At which biaxial strain in the (100) plane does the mean nearest-neighbour distance of GaInSbAs (Pmm2) reach 2.5834 Å, within 0.0030 Å? We answer this with PBE+D3 calculations in GPAW. You can only run the calculation at the following settings: -2.4, -1.2, 0, +1.2 and +2.4 %.

The first run, at +2.4 %, gives 2.6337 Å. So far the value is too high. Since stretching a crystal usually moves its atoms apart, the next run uses +1.2 %, which gives 2.6193 Å.

That moved toward the target, but not far enough. The next run is further on, at 0 %, and gives 2.6057 Å. The linear estimate from the last two runs is about -2.0 %. Of the available settings, -2.4 % is nearest. It gives 2.5834 Å. That is close enough to the target of 2.5834 Å, and we stop after four runs.

The table below lists all the runs described above, in the order in which they were made.

```
strain (%)  mean nearest-neighbour distance (Å)
2.4                                      2.6337
1.2                                      2.6193
0                                        2.6057
-2.4                                     2.5834
```